Which of 12 point defects in crystals that contain hafnium has a change in volume per atom of -1.06 %, within 0.20 %? The change in volume per atom is calculated with rev-vdW-DF2 in VASP, one candidate at a time. Earlier calculations give the following distances to the site's neighbours for the candidates.

\begin{tabular}{lrrr}
\hline
candidate & crystal structure & defect & mean distance to neighbours (Å) \\
\hline
Hf2TiS6 & P-3m1 & 12.5\% In & 2.607 \\
HfS2 & CdI2 type & Te-doped, cell of 27 atoms & 2.863 \\
Hf2TeSeS2 & Pm & Y-doped, cell of 24 atoms & 2.841 \\
HfPtSe4 & P-3m1 & 25\% Sb & 2.655 \\
HfWTe3S & P3m1 & In-doped, cell of 24 atoms & 2.685 \\
HfPtTe2S2 & Pm & Se-doped, cell of 24 atoms & 2.622 \\
HfTaTe4 & P2/m & 6.25\% I & 2.978 \\
HfTiS4 & P3m1 & V-doped, cell of 24 atoms & 2.414 \\
Zr2HfSe6 & P-31m & Sn-doped, cell of 27 atoms & 2.752 \\
ZrHfSe4 & P-3m1 & Nb-doped, +1.5\% biaxial strain in the (0001) plane, cell of 24 atoms & 2.652 \\
HfPt3Te4Se4 & P3m1 & P-doped, cell of 36 atoms & 2.375 \\
ZrHf2Se4S2 & P3m1 & Sc-doped, cell of 36 atoms & 2.633 \\
\hline
\end{tabular}

Guide for the choice: in earlier results for point defects in crystals that contain hafnium, the change in volume per atom was mostly larger where the distance to the site's neighbours was larger.

1. The calculation for Y-doped Hf2TeSeS2, the first candidate, yields 2.20 %.
2. Since that is too high, V-doped HfTiS4, with a smaller distance to the site's neighbours of 2.414 Å, is next. Result: -0.94 %.

This crystal is the one sought, and the search ends here.